Exercise: at which biaxial strain in the (001) plane does the mean nearest-neighbour distance of TaNbAsP (Imm2) reach 2.572 Å, within 0.001 Å? We answer this with PBE calculations in GPAW. Consider only 0, +0.8, +1.6 and +2.4 %, since runs at any other setting are not possible here.

The run at 0 % returns 2.564 Å. The value so far is too low. Since stretching a crystal usually moves its atoms apart, the next setting is +0.8 %. It gives 2.572 Å. This meets the target of 2.572 Å within the tolerance. The search ends after two runs.